## CoRuSi4 (R-3m): finding the pressure that gives the wanted volume per atom

The task: find the pressure at which CoRuSi4 (R-3m) has a volume per atom of 13.7 Å³, within 0.1 Å³. We use PET-OMat-S in UPET 0.3.1 for each run. Only a fixed set of settings can be run: 0, 2, 4 and 8 GPa.

The first try is at 0 GPa, and it gives 14.0 Å³. The last value was too high. Since pressure lowers the volume per atom, the right move is toward 4 GPa. The result there is 13.7 Å³. That falls within the tolerance. We are done after two runs.